This section looks for the biaxial strain in the (001) plane that gives ScTaMo2 (P2/m) a density of states near the Fermi level of 0.93 states/eV per atom, within 0.01 states/eV per atom. All runs use PBE in VASP 6.6.1. Calculations are available only at -2, -1, 0, +1 and +2 %.

Run 1 is at 0 % and gives 0.96 states/eV per atom. The target is lower than this. To learn which way to go, a second run is made at +2 %. It yields 1.03 states/eV per atom. The straight line through the last two points gives −0.9 %. The nearest possible setting is −1 %. There the value is 0.93 states/eV per atom. The target of 0.93 states/eV per atom is met at −1 %, with 0.93 states/eV per atom. In total, three runs were needed.